Share of In replaced by Ga and the lattice parameter a of InP (zinc blende)

Question: at which share of In replaced by Ga does the lattice parameter a of InP (zinc blende) reach 5.7397 Å, within 0.0200 Å? Answered by calculations with PBE in the unnamed plane-wave code. Runs can be made only at 0, 25, 50, 75 and 100 %.

First result, at 0 %, is 5.9586 Å.

Since the first run already sat at an end of the range and came out too high, every remaining candidate lies on one side of it. Next: 50 %. Result: 5.7327 Å.

That meets the target: 50 %, with 5.7327 Å, after two runs.

For exactly 5.7397 Å, interpolation between runs points to about 48.5 %.